# Matching the electron affinity of CaZnF4 (Cmmm) to a target value through the thickness of a film with (010) faces

At which thickness of a film with (010) faces does the electron affinity of CaZnF4 (Cmmm) come to 3.315 eV, within 0.030 eV? This is determined with vdW-DF-cx in SIESTA. No settings other than 3.5, 7.1, 10.6 and 14.1 Å were considered in the runs.

The first calculation, at 7.1 Å, results in 2.989 eV.

The value falls short of the target, but the direction of change cannot be told from a single run. A further run at 14.1 Å gives 3.331 eV.

The target of 3.315 eV is met within the tolerance, and the search is stopped.